## Finding a crystal with a chosen band gap among crystals that contain aluminium

Among 12 crystals that contain aluminium, we want the one that reaches a band gap of 0.89 eV, within 0.10 eV. We compute the band gap with LDA in GPAW, one crystal after another. The structures we start from come out of an earlier relaxation with r2SCAN, not with the method used here.

We already know the mean atomic mass of every candidate, so we list it here:

| candidate | structure | mean atomic mass (u) |
|---|---|---|
| LuAl2InO6 | R3 | 43.97 |
| YScAl2N4 | Pmmm | 30.48 |
| Al3AsP2 | Imm2 | 36.30 |
| AlB2N3 | P3m1 | 15.10 |
| AlPt | P2_13 | 111.03 |
| AlGa6InN8 | Cm | 42.01 |
| LuAlO3 | R3c | 49.99 |
| HfAl2PbO6 | I-42m | 53.56 |
| AlInAs2 | P-4m2 | 72.91 |
| Al8FeRuOs2 | Pm | 62.77 |
| AlGa2In2AsP4 | Cm | 59.49 |
| TiAlAg | P6_3/mmc | 60.91 |

Here the mean atomic mass helps us. For crystals that contain aluminium, earlier results show that a higher mean atomic mass mostly means a smaller band gap, so we pick candidates accordingly. We try HfAl2PbO6 first and find 2.37 eV. That is too high, so we pick a crystal with a higher mean atomic mass: AlInAs2, at 72.91 u, which gives 0.48 eV. If we draw a straight line through the last two points, the target sits near a mean atomic mass of 68.71 u. The closest remaining candidate is Al8FeRuOs2, at 62.77 u, and it gives 0.00 eV. The rule of thumb fails for Al8FeRuOs2, whose result moves away from the target. We note that mean atomic mass isn't all that counts and keep going. Since we're below the target, we try AlGa2In2AsP4, with its lower mean atomic mass of 59.49 u. It gives 0.89 eV. That matches what we want, so this crystal is our answer.